Target: a mean nearest-neighbour distance of 2.4522 Å ± 0.0010 Å for SiGe7 (P3m1), by adjusting the biaxial strain in the (0001) plane. Calculations: r2SCAN, GPAW. Settings available for runs: 0, +1, +2 and +3 %. Intermediate values are not covered.

The first run, at +3 %, gives 2.4583 Å. Stretching a crystal usually moves its atoms apart. With the value so far too high, the search continues at +2 %, which yields 2.4525 Å. With this result inside the tolerance, the search is complete.